# Solution: tuning the volume per atom of Ge4Te3Se (C2/m) through the pressure

Problem: at which pressure does the volume per atom of Ge4Te3Se (C2/m) reach 23.051 Å³, within 0.100 Å³? I answer this with PBEsol calculations in GPAW. Only the following settings can be computed: 0, 2, 4 and 8 GPa.

Starting at 0 GPa, I get 24.513 Å³.

4 GPa is the next setting I try, because the value is too high and pressure lowers the volume per atom. It yields 23.091 Å³.

I am now within the tolerance of the target and stop after two runs.